The task is to find, among 14 crystals that contain arsenic, a crystal whose volume per atom is 25.2 Å³ within 0.6 Å³. Each candidate is computed in turn with vdW-DF-cx in SIESTA.

The table gives the known mean atomic mass of the candidates.

| candidate | structure | mean atomic mass (u) |
|---|---|---|
| Al3SbAs2 | P3m1 | 59 |
| SiPbAs2 | I-42d | 96 |
| Al5Sb3As2 | R3m | 65 |
| AlGaAsN | P3m1 | 46 |
| GaInAs2 | P3m1 | 84 |
| Li2CuAs | Heusler | 38 |
| Y2AsPSe8 | I-4m2 | 76 |
| InAs | zinc blende | 95 |
| Ga2In2AsP3 | Amm2 | 67 |
| Al6AsP5 | R3 | 33 |
| Y2AsPO8 | I-4m2 | 34 |
| Y2AsPS8 | I-4m2 | 45 |
| SiSnAs2 | I-42d | 74 |
| AlGa2InSb3As | Cm | 90 |

Among crystals that contain arsenic, earlier results show that the volume per atom is mostly larger where the mean atomic mass is higher. This rule guides the search. The first candidate is InAs, whose volume per atom comes out as 29.1 Å³. Too high, then. Next is Y2AsPSe8, whose mean atomic mass of 76 u is lower, and it yields 28.6 Å³. To bring the value down, Al3SbAs2 is calculated (mean atomic mass 59 u, lower): 25.6 Å³. Since this crystal meets the target, the search is complete after three runs.